Target: a mean nearest-neighbour distance of 2.2161 Å for HfN (rock salt), within 0.0020 Å. Setting varied: pressure. Method: LDA in VASP 6.6.1. Only the settings 0, 5, 10 and 20 GPa can be used here, so any value in between has to be judged from these runs.

The first run, at 0 GPa, gives 2.2319 Å. At this point the result is too high. It is known that pressure usually brings the atoms closer together. Following that, the next run uses 5 GPa, and the value there is 2.2203 Å. The last change helped but fell short. Pushing on to 10 GPa yields 2.2095 Å. This search finds no acceptable setting. The results for the adjacent settings 5 GPa and 10 GPa lie on either side of 2.2161 Å, and both fall outside the tolerance. 5 GPa is closer, with 2.2203 Å. By linear interpolation, the target corresponds to roughly 6.9 GPa.